Suppose we want the effective hole mass of CsO (Immm) to be 2.5 mₑ, within 0.1 mₑ. At which share of Cs replaced by Rb does this happen? We find out through calculations with PBEsol, run in VASP. Only 0, 16.7, 50, 83.3 and 100 % are available as settings for the runs, and any answer must be chosen from among them.

The first run is made at 83.3 % and gives a value of 2.3 mₑ. This is too low, but from a single run we cannot yet tell which way to go, so we make a second run at 100 %. It gives 2.5 mₑ. That result is close enough to the target, 2.5 mₑ, and the search ends after two runs.